Which of 12 films with (11-20) faces that contain sulfur has an ionisation energy of 6.05 eV, within 0.06 eV? The ionisation energy is calculated for one candidate at a time with r2SCAN in the unnamed code.

Earlier calculations give the band gap of each candidate, as listed below.

| candidate | crystal structure | film | band gap (eV) |
|---|---|---|---|
| Pb5Te2Se2S(11-20) | R3m | 4.4 Å | 1.8 |
| Ca2SF2(11-20) | – | 10 Å, Ca at the surface | 3.6 |
| Zn5Te3S2(11-20) | R3m | 4.1 Å | 3.1 |
| Zn2BeSe2S(11-20) | P3m1 | 9.5 Å | 2.8 |
| MgCdS2(11-20) | P3m1 | 6.1 Å | 3.1 |
| In4CdSb4S(11-20) | R3m | 9.1 Å | 1.2 |
| Mg2Zn2SeS3(11-20) | P3m1 | 7.9 Å | 3.2 |
| Al2CS(11-20) | R3m | 8.7 Å | 0.9 |
| Sn2SeS(11-20) | R-3m | 4.2 Å | 1.5 |
| Be3CdSeS3(11-20) | R3m | 5.4 Å | 2.3 |
| Zn7Al7Sb2P5S7(11-20) | – | 13 Å, Sb at the surface | 1.9 |
| Li5Ga5Te8S2(11-20) | – | 11 Å, S at the surface | 1.1 |

To decide which candidate to try, we use what is known about films with (11-20) faces that contain sulfur. Earlier results show that those with a larger band gap mostly have a higher ionisation energy.

1. Starting with Mg2Zn2SeS3(11-20), we obtain 6.23 eV.
2. Too high. Following the rule of thumb, we pick Zn2BeSe2S(11-20), with a smaller band gap of 2.8 eV. The result is 6.03 eV.

The result lies within the tolerance around the target, which makes this crystal the answer to the search.